The density of crystals of space group P4/nmm that contain nitrogen and the choice of a suitable crystal

Using PET-MAD-S 1.6 in UPET, the density is calculated for one candidate after another, in order to find which of 9 crystals of space group P4/nmm that contain nitrogen reaches 7.2 g/cm³ within 0.3 g/cm³.

The following table gives the mean atomic mass of all candidates, as known beforehand.

```
candidate  mean atomic mass (u)
HfTaN2                     96.9
ZrHfN2                     74.4
TaAlN                      74.0
NbCrN                      53.0
AlMoN                      45.6
Hf2CN                      95.7
CaPdBN                     42.8
VWN                        82.9
TiInN2                     47.7
```

Since earlier results for crystals of space group P4/nmm that contain nitrogen show that a higher mean atomic mass mostly accompanies a higher density, this relation serves as a guide in choosing among the candidates.

1. The search begins with NbCrN. Its density is calculated to be 7.9 g/cm³.
2. To lower the result, the search moves to a lower mean atomic mass: AlMoN, with 45.6 u, gives 6.1 g/cm³.
3. The last two results, joined by a straight line, point to a mean atomic mass of about 50.1 u. The nearest candidate left is TiInN2 (47.7 u), which gives 7.1 g/cm³.

The result matches the target of 7.2 g/cm³ within the tolerance, so this crystal is the one looked for, found after three runs.